Search over share of Zn replaced by Cd for a chosen mean nearest-neighbour distance in Zn4SeS3 (Cm)

Question: at which share of Zn replaced by Cd does the mean nearest-neighbour distance of Zn4SeS3 (Cm) reach 2.5404 Å, within 0.0080 Å? Answered by calculations with Stillinger-Weber in LAMMPS 22 Jul 2025. Only the following settings are open for runs: 0, 25, 50, 75 and 100 %.

The first calculation, at 0 %, yields 2.3674 Å. The starting setting was the end of the available range, and its value was too low. The search can move in one direction only. Next: 25 %, giving 2.3904 Å. Still short of the target. Next run further on, at 50 %: 2.4276 Å. Right direction, too short a step. Run at 75 %: 2.4566 Å. The step was in the right direction but fell short. At 100 % the result is 2.5362 Å. That meets the target 2.5404 Å within tolerance. Search stopped after five runs.